We seek the biaxial strain in the (110) plane at which the electronic permittivity of PbTiO3 (P4mm) comes to 7.312, within 0.010. Each run is a calculation with PBEsol in VASP 6.6.1. The available runs are limited to -1.5, -1, -0.5 and 0 %.

At 0 %, the calculation yields 7.190. With the first run at the edge of the range and its value too low, one side of the range is closed. The next run is at -0.5 %. Its value is 7.250.

A linear estimate from the last two runs puts the target near -1.02 %. We run at -1 %, the closest available setting, and obtain 7.319. The tolerance is satisfied. The search therefore ends.

The complete sequence of runs is given in the table that follows. Each row corresponds to one run, in chronological order.

| strain (%) | electronic relative permittivity |
|---|---|
| 0 | 7.190 |
| -0.5 | 7.250 |
| -1 | 7.319 |